Matching a target minimum direct gap across crystals of three elements

Among 10 crystals of three elements, we look for a minimum direct gap of 1.046 eV, within 0.100 eV. One candidate at a time, LDA calculations in SIESTA give the minimum direct gap. The crystal structures used here are relaxed beforehand with PBE.

Below, each candidate comes with its known mean atomic mass.

```
candidate  structure  mean atomic mass (u)
Y2ZnSe4        I-42m                  79.9
LiAuTe          Fddd                 110.5
BaPt2S3     P4_12_12                 103.9
Al4SiO8         C2/m                  20.3
ZnSnO3           R3c                  46.4
Al5AsP4          I-4                  33.4
GaAl3N4           Cm                  25.8
Zn3SnO4         P3m1                  47.4
Li4TiO4         Cmcm                  15.5
Y2GaN3          P3m1                  48.3
```

Earlier results for crystals of three elements show that those with a higher mean atomic mass mostly have a smaller minimum direct gap. We use this to guide the choice.

Our first calculation, for Zn3SnO4, yields 0.660 eV.

This is too low, so we move to a crystal with a lower mean atomic mass: Al5AsP4, with 33.4 u. It gives 1.875 eV.

Fitting a straight line to the last two results gives about 43.0 u for the mean atomic mass. The closest candidate left is ZnSnO3 (46.4 u), which yields 1.050 eV.

This is the crystal we look for, and no further candidates are needed.